## Dependence of the volume per atom of Al2AsP (R3m) on the biaxial strain in the (11-20) plane

To determine the biaxial strain in the (11-20) plane at which Al2AsP (R3m) attains a volume per atom of 21.96 Å³, within 0.02 Å³, a series of PBEsol calculations was carried out in VASP 6.6.1. Only the settings 0, +0.5, +1 and +1.5 % can be examined, as the runs are restricted to these values.

The first calculation, at 0 %, gives 21.66 Å³.
It is known that stretching a crystal usually gives it more volume. As the result so far was too low, the search continued with +1 %, yielding 21.96 Å³.
That result falls within the tolerance, which brought the search to an end.